To see where the strain normal to the plane of NiPtGe2 (P2_1/m) comes to -0.5 % within 0.1 %, I varied the biaxial strain in the (001) plane and calculated each case with SCAN in VASP. Runs are possible only at -1, -0.5, +0.5 and +1 %.

My first run, at -1 %, gave 1.2 %. The last result was too high, and since a crystal that is stretched in a plane usually gets thinner across it, -0.5 % was the sensible next setting. That run gave 0.6 %. A straight line through the last two runs reaches the target at about +0.42 %. The nearest setting I could use was +0.5 %, and it gave -0.5 %. That falls within the tolerance, so I did not need further runs. It took three runs in all.